We searched among 9 films that contain silicon for one with a work function of 4.05 eV, within 0.04 eV, calculating the work function with r2SCAN in the unnamed plane-wave code for one candidate at a time. The following table gives, for each candidate, the mean nearest-neighbour distance known from earlier calculations.

| candidate | crystal structure | film | mean nearest-neighbour distance (Å) |
|---|---|---|---|
| LaPt2Si2(110) | P4/nmm | 8.5 Å | 2.563 |
| Ni3SiGe2(100) | – | 8 Å, Si at the surface | 2.303 |
| TiTaSi4(110) | F222 | 4.1 Å | 2.494 |
| TiSi(100) | Pnma | 9.7 Å | 2.451 |
| Si3SnC2(11-20) | P3m1 | 5.3 Å | 1.940 |
| W2SiC(11-20) | P-6m2 | 8.9 Å | 2.211 |
| VMo4Si2Ge(101) | I4/mcm | 4.3 Å | 2.485 |
| TiPtSi2(010) | Pmc2_1 | 4.7 Å | 2.441 |
| Ni5Pd5Pt2Si5Ge3(100) | – | 8 Å, Pt at the surface | 2.318 |

The choice of candidates was guided by earlier results for films that contain silicon, in which a larger mean nearest-neighbour distance mostly goes together with a smaller work function.

We began with Ni5Pd5Pt2Si5Ge3(100), for which the calculation yields 4.88 eV. The value exceeds the target, and we therefore selected TiTaSi4(110), whose mean nearest-neighbour distance of 2.494 Å is larger. Its calculation gives 4.03 eV. This crystal is therefore the one sought, and the search ended after two runs.